The task is to find the strain along [11-20] under uniaxial stress that brings the maximum zone-centre phonon frequency without LO shift of AlN (wurtzite) to 704.26 cm⁻¹, within 0.40 cm⁻¹. Each run is a calculation with PBE in VASP 6.6.1. The choice of setting is limited. A run can be made at 0, +1.2, +2.4 and +3.6 % only.

At +2.4 %, the starting point, the value is 701.29 cm⁻¹. The value is too low, but one run gives no direction. A further run at +1.2 % is needed. It yields 704.27 cm⁻¹. The target of 704.26 cm⁻¹ is thus met. The search required two runs.